Finding the biaxial strain in the (001) plane that gives Mg4CdO5 (I-4m2) a chosen maximum zone-centre phonon frequency without LO shift

For Mg4CdO5 (I-4m2), the maximum zone-centre phonon frequency without LO shift should reach 655 cm⁻¹, within 1 cm⁻¹. The task is to find the biaxial strain in the (001) plane at which this happens. Each run is a PBEsol calculation in VASP. The calculations can only be done at -2.4, -1.6, -0.8 and 0 %.

The first calculation is at 0 %. The result is 638 cm⁻¹. The first result, taken at the outermost setting, was under the target. The search can only move one way from there, so −1.6 % followed, giving 655 cm⁻¹. This result is within the tolerance of the target. The search ends here.